Task: find which of 14 crystals of three elements has a volume per atom of 20.96 Å³ within 0.50 Å³, calculating the volume per atom with PBE+U in VASP for one candidate at a time. The mean atomic mass, already known, is listed for each candidate:

| candidate | structure | mean atomic mass (u) |
|---|---|---|
| Gd4Ga16Co3 | P4/mmm | 83.54 |
| GdCu9Sn4 | I4/mcm | 86.00 |
| Ni2SeO4 | P4_122 | 37.19 |
| KNi2F5 | Imma | 31.43 |
| GdMg2Cd5 | Cmcm | 95.99 |
| NaMn2O4 | Pnma | 28.12 |
| Eu2InPt2 | C2/c | 161.78 |
| VAuF6 | P4_2/mcm | 45.24 |
| Eu3Ir4Ge16 | I4/mmm | 103.78 |
| GdPt2Rh2 | Fddd | 150.65 |
| Gd4Os7Ge6 | Im-3m | 140.96 |
| BaFeF5 | P2_12_12_1 | 41.17 |
| Mn3ZnO7 | R-3 | 31.11 |
| Gd2IrSi3 | P6/mmm | 98.50 |

Among crystals of three elements, a higher mean atomic mass has mostly gone with a larger volume per atom in earlier results, and the choice follows this. The first candidate is Gd2IrSi3, with a volume per atom of 19.83 Å³. Too low. Next is Eu3Ir4Ge16, whose mean atomic mass is higher (103.78 u). Result: 20.89 Å³. This is the crystal sought. The search took two runs.